The question is which of 12 crystals that contain lithium has a minimum direct gap of 2.04 eV, within 0.20 eV. I calculate the minimum direct gap for one candidate at a time with r2SCAN in the unnamed code.

The table below lists the volume per atom of each candidate, taken from earlier calculations.

```
candidate   structure  volume per atom (Å³)
Li2NbBiO6          R3                  11.0
K2LiSbI6        Fm-3m                  42.0
LiF         rock salt                   7.9
LiIn2CuS4         I-4                  21.9
LiCuCl2          R-3m                  16.6
Li4TiCO6           C2                   9.9
Li4ZrCO6           C2                  10.9
NaLiGa2Se4     C222_1                  25.9
Na5LiS6          Amm2                  21.5
Li3TaO4        Pmn2_1                  11.2
LiGaSe2         I-42d                  23.3
LiWAsO6          Imma                  13.2
```

Among crystals that contain lithium, a larger volume per atom has mostly gone with a smaller minimum direct gap in earlier results. I let this guide my choice. Run 1: Li4ZrCO6, with a minimum direct gap of 5.00 eV. Since the result exceeds the target, I choose LiIn2CuS4, with a larger volume per atom of 21.9 Å³. It yields 1.15 eV. I estimate with a straight line through the last two results that the target lies at a volume per atom of about 19.4 Å³. The nearest remaining candidate, Na5LiS6 (21.5 Å³), gives 2.00 eV. The calculation for Na5LiS6 gives 2.00 eV, which meets the target of 2.04 eV. The search is finished after three runs.